Locating a desired ionisation energy among films that contain yttrium

Using WC in SIESTA, the ionisation energy was computed candidate by candidate to find, among 8 films that contain yttrium, one at 4.03 eV within 0.10 eV. The geometries were taken from an earlier relaxation with PBE. Values of the band gap from earlier calculations were available for all candidates and are given below.

<table>
<tr><th>candidate</th><th>crystal structure</th><th>film</th><th>band gap (eV)</th></tr>
<tr><td>YSc3Ga2In3N9(010)</td><td>–</td><td>7 Å, Ga at the surface</td><td>0.3</td></tr>
<tr><td>YAlO3(11-20)</td><td>R-3c</td><td>10.6 Å</td><td>4.0</td></tr>
<tr><td>Y2Si2SO6(110)</td><td>–</td><td>11 Å, S at the surface</td><td>4.2</td></tr>
<tr><td>YSc3Al2In3N9(010)</td><td>–</td><td>7 Å, Al at the surface</td><td>0.8</td></tr>
<tr><td>LaYO3(11-20)</td><td>P3m1</td><td>5.7 Å</td><td>3.1</td></tr>
<tr><td>La2YSc3In3N9(010)</td><td>–</td><td>7 Å, La at the surface</td><td>1.1</td></tr>
<tr><td>La2LuYO6(11-20)</td><td>P3m1</td><td>7.6 Å</td><td>3.2</td></tr>
<tr><td>YN(001)</td><td>rock salt</td><td>9.8 Å</td><td>0.2</td></tr>
</table>

Candidates were chosen according to earlier findings for films that contain yttrium, in which a larger band gap mostly accompanied a higher ionisation energy.

We began with Y2Si2SO6(110), which gave 6.49 eV.

As the result was too high, La2YSc3In3N9(010) followed, with a smaller band gap of 1.1 eV. It gave 3.24 eV.

As the result was too low, LaYO3(11-20) followed, with a larger band gap of 3.1 eV. It gave 3.65 eV.

To raise the result, we selected La2LuYO6(11-20), whose band gap of 3.2 eV was larger, and obtained 3.96 eV.

This value fell within the tolerance, so the crystal was accepted and the search was concluded.